The objective was a mean nearest-neighbour distance of 2.396 Å (tolerance 0.002 Å) for Co2Cu (P-3m1), adjusted through the biaxial strain in the (0001) plane. Runs were done in VASP 6.6.1 with PBEsol. The available runs covered -2, -1, 0, +1 and +2 %, and nothing in between or beyond.

Run one was done at +2 % and gave 2.427 Å. It was known that stretching a crystal usually moves its atoms apart. As the current value was too high, the search moved to 0 %, which gave 2.411 Å. A straight line through the last two runs reached the target at about -1.9 %. The nearest available setting was -2 %, which gave 2.396 Å. The result met the target of 2.396 Å within the tolerance, so no further runs were made.

All runs from the steps above were collected in the table below, earliest first.

| strain (%) | mean nearest-neighbour distance (Å) |
|---|---|
| 2 | 2.427 |
| 0 | 2.411 |
| -2 | 2.396 |